Here the question is at what biaxial strain in the (0001) plane the volume per atom of KNbO3 (R3m) comes to 12.7 Å³ within 0.1 Å³, and it is answered by PET-OMAD-S calculations run in UPET. Only the settings -0.8, 0, +0.8 and +1.6 % were accessible in the calculations.

The first run, at 0 %, gives 12.9 Å³.

It is known that stretching a crystal usually gives it more volume. With the current value too high, −0.8 % is chosen next and yields 12.7 Å³.

That is close enough to 12.7 Å³, and the search concludes after two runs.